To find which of 11 films that contain oxygen has an ionisation energy of 8.99 eV within 0.10 eV, I calculated the ionisation energy for one candidate at a time with r2SCAN+D4 in the unnamed plane-wave code. For each candidate, the band gap is known from earlier work. The table lists them.

| candidate | crystal structure | film | band gap (eV) |
|---|---|---|---|
| ZnHgO2(11-20) | P3m1 | 5.1 Å | 1.87 |
| Ga2O3(11-20) | R-3 | 5.1 Å | 2.86 |
| GaCuO2(11-20) | R-3m | 4.5 Å | 0.88 |
| Sr3Al2O6(101) | I4/mmm | 7.4 Å | 2.97 |
| SiO2(101) | P4_12_12 | 8.2 Å | 6.28 |
| ZnCdO2(110) | P4/mmm | 6.8 Å | 0.32 |
| Li3Al2GaO6(010) | C2/m | 4.3 Å | 3.07 |
| LaAlO3(11-20) | R-3c | 8.0 Å | 4.32 |
| Zn2GaNO2(100) | Cmc2_1 | 4.8 Å | 2.05 |
| KAg2AsO4(100) | I-42m | 11.8 Å | 0.98 |
| Al2Ga2SiO8(001) | C2/m | 7.5 Å | 2.25 |

What helps in picking candidates is that, for films that contain oxygen, earlier results mostly pair a larger band gap with a higher ionisation energy.

The first candidate is Zn2GaNO2(100), and its ionisation energy comes out at 5.54 eV. That is too low, so the next candidate should have a larger band gap: LaAlO3(11-20), with 4.32 eV. It gives 6.38 eV. The result is below the target, so I moved to a crystal with a larger band gap, namely SiO2(101) (6.28 eV). That gives 9.02 eV. So this crystal is the one, found after three runs.